## Searching crystals that contain nickel for a target shear modulus

The task is to find, among 10 crystals that contain nickel, one with a shear modulus of 70 GPa (within 1 GPa). Candidates are calculated one by one using EAM in LAMMPS.

We have the mean nearest-neighbour distance for all candidates from earlier calculations. They are listed here.

\begin{tabular}{lrr}
\hline
candidate & structure & mean nearest-neighbour distance (Å) \\
\hline
FeNi5 & Pmmm & 2.45 \\
FeNi6Pt & Cmcm & 2.47 \\
FeNi4Pd & P-3m1 & 2.51 \\
CoNiPd2 & P3m1 & 2.56 \\
NiPd3 & C2/c & 2.66 \\
NiCu2Pt & Cm & 2.52 \\
Ni5Pd & C2/m & 2.50 \\
Co3Ni2Pd3 & Pmm2 & 2.58 \\
FeCoNiPt & Imm2 & 2.50 \\
NiPd & P4/mmm & 2.63 \\
\hline
\end{tabular}

The choice is guided by earlier results for crystals that contain nickel. There, crystals with a larger mean nearest-neighbour distance mostly had a lower shear modulus.

For FeNi4Pd, the first candidate, the calculation gives 59 GPa.

The value falls short, so we pick FeNi6Pt, with a smaller mean nearest-neighbour distance of 2.47 Å. Its result is 73 GPa.

That is above the target. A crystal with a larger mean nearest-neighbour distance should help, so Ni5Pd (2.50 Å) is next, giving 70 GPa.

This is the one. No further candidates are needed.